The aim is a volume per atom of 9.80 Å³ for MgO (rock salt), within 0.40 Å³, and the share of O replaced by S needed for it is determined by calculation (PBE, VASP). The choice of setting is confined to 0, 25, 50 and 100 %, as runs cannot be performed anywhere else.

A first run was made at 50 %, giving 14.11 Å³. The result is too high. Since one run does not show which way to go, a second run was made at 0 %, giving 9.57 Å³. As the target is reached within the tolerance, the search is stopped. Two runs were made in all.